**Determination of the biaxial strain in the (0001) plane that sets the elastic constant C11 of SrGaGeH (P3m1)**

Calculations with PBEsol in Quantum ESPRESSO 7.5 determine which biaxial strain in the (0001) plane brings the elastic constant C11 of SrGaGeH (P3m1) to 143 GPa, within 1 GPa. Only the settings 0, +1, +2 and +3 % are accessible to the calculations.

At +1 %, the first calculation yields 132 GPa. The value is too low. With a single run the direction is unknown, so a second run follows at +3 %, giving 113 GPa.

A straight line through the two latest results gives about -0.2 %. The nearest setting that can be used is 0 %. It gives 142 GPa. This is within the tolerance of the target, and the search stops after three runs.